**Finding the strain along [0001] under uniaxial stress that gives CoPtO2 (R-3m) a desired Drude plasma energy**

Suppose we need the Drude plasma energy of CoPtO2 (R-3m) to be 4.465 eV, within 0.009 eV. Calculations with PBEsol in the unnamed code tell us which strain along [0001] under uniaxial stress achieves this. Calculations are available only at the following settings: 0, +0.75, +1.5 and +2.25 %.

The first run, at +0.75 %, gives 4.528 eV. Being above the target, this result calls for a second run to find the trend. At +2.25 % we obtain 4.417 eV. The last two runs, joined by a straight line, suggest about +1.60 %. We therefore try +1.5 %, the nearest available setting, which gives 4.468 eV. With that, the target is met within the tolerance, and the search ends.